### Finding a crystal with a wanted effective electron mass among crystals that contain nitrogen

Among 15 crystals that contain nitrogen, I looked for one with an effective electron mass of 0.41 mₑ, within 0.06 mₑ, calculating the effective electron mass with rSCAN in GPAW for one candidate at a time. The calculations used crystal structures that had previously been relaxed with PBEsol.

The following table gives the minimum direct gap of the candidates, taken from earlier calculations.

```
candidate  structure  minimum direct gap (eV)
Al4GaInN6         Cm                    2.874
YAl4BN6         P3m1                    2.895
AlIn2N3         P3m1                    0.708
YGa4BN6         P3m1                    2.165
GaAlN2            C2                    2.731
Ga3In2N5          C2                    1.123
Al2GaInN4      P-42m                    2.446
YAl4GaN6          Cm                    3.551
AlBPN           P3m1                    1.697
ScGaN2           R3m                    2.829
Sc2AlN3         P3m1                    3.309
ScAlGa2N4      P-42m                    3.491
ScAlN2           R3m                    3.615
YScN2           P3m1                    2.193
Al2GaP2N       I-4m2                    0.799
```

In earlier results for crystals that contain nitrogen, the minimum direct gaps and effective electron masses mostly rise together, a larger minimum direct gap going with a larger effective electron mass. I used this when choosing among the candidates.

Starting with Sc2AlN3, I obtained an effective electron mass of 1.62 mₑ. To bring the value down, the next crystal needed a smaller minimum direct gap. I took Ga3In2N5, with 1.123 eV, and the result was 0.11 mₑ. A linear estimate from the last two results gives a minimum direct gap of about 1.557 eV. The closest remaining candidate is AlBPN, with 1.697 eV, which gave 0.42 mₑ. That result identifies the crystal I was looking for, and no further candidates were examined.